Band gap across crystals that contain yttrium: locating a target value

Which of 10 crystals that contain yttrium reaches a band gap of 4.553 eV, to within 0.200 eV? Candidates are calculated in turn with LDA (VWN) in FLEUR. All structures were first relaxed with PBEsol and then used for these calculations. For all candidates, the mean atomic mass is available beforehand:

| candidate | structure | mean atomic mass (u) |
|---|---|---|
| YAlN2 | P4/mmm | 36.0 |
| Y2TeO2 | I4/mmm | 67.5 |
| YCdPd | P-62m | 102.6 |
| Y2C | R-3m | 63.3 |
| YScSi2O7 | C2 | 27.5 |
| YFe2Ge2 | I4/mmm | 69.2 |
| LaYScAlO6 | R3 | 39.6 |
| YScGaAu | F-43m | 100.1 |
| Y2ScGaN4 | R3m | 43.6 |
| YAl3Ag2 | P6/mmm | 64.3 |

The choice is guided by earlier results for crystals that contain yttrium: in these, a higher mean atomic mass mostly comes with a smaller band gap.

For Y2TeO2, the first candidate, the result is 1.017 eV. Since the result falls short of the target, the next choice is YScSi2O7, whose mean atomic mass of 27.5 u is lower. It yields 4.664 eV. This crystal is the one sought, which ends the search after two runs.